## Adjusting strain along [100] under uniaxial stress to reach a set density in AlGaIn4N6 (Cm)

At which strain along [100] under uniaxial stress would the density of AlGaIn4N6 (Cm) come to 6.452 g/cm³, within 0.005 g/cm³? This was determined by PET-MAD-S 1.6 calculations in UPET. The workflow allowed runs at -3.6, -2.4, -1.2 and 0 % and at no other settings.

The first run, at 0 %, gave 6.421 g/cm³. Because stretching a crystal usually lowers its density, a result that was too low indicated which side to search next. The workflow ran −2.4 % and obtained 6.487 g/cm³. Following a straight line through the last two points, the target was expected at about −1.1 %. The next run, at −1.2 %, gave 6.455 g/cm³. This was within the tolerance of the target, and the search ended after three runs.